# Setting the strain along [010] under uniaxial stress to obtain a target volume per atom for ZrTiSi4 (Amm2)

Using UPET and PET-OMAD-S, we look for the strain along [010] under uniaxial stress at which the calculated volume per atom of ZrTiSi4 (Amm2) equals 15.13 Å³, allowing a deviation of 0.01 Å³. You are limited to the settings -1, -0.5, 0, +0.5 and +1 %, and no runs can be made at values in between.

A first run at +1 % gives a value of 15.17 Å³.
Our current result is too high, and we know that stretching a crystal usually gives it more volume. This tells us which side of the range to search, and the next run, with 0 %, gives 15.11 Å³.
A linear estimate from the last two runs puts the target at roughly +0.33 %. The nearest setting available is +0.5 %, which gives 15.14 Å³.
This result is within the tolerance, which completes the search.